## A search over share of Pb replaced by Sb for a given lattice parameter c in BaMg2Pb2 (P4/nmm)

For BaMg2Pb2 (P4/nmm), we look for the share of Pb replaced by Sb that brings the lattice parameter c to 10.9815 Å, allowing a tolerance of 0.0800 Å. Each run is a calculation with PBEsol in VASP 6.6.1. It is worth stating the constraint explicitly: the only settings available for runs are 0, 25, 50, 75 and 100 %.

We begin at 0 % and obtain 12.2301 Å. With the first run at one end of the range and its value too high, there is only one direction left to search. 50 % comes next and yields 11.4095 Å. A straight line through the last two runs reaches the target at about 76 %. The nearest available setting is 75 %, and it gives 10.9622 Å. With 10.9622 Å at 75 %, the target is met. In total we needed three runs.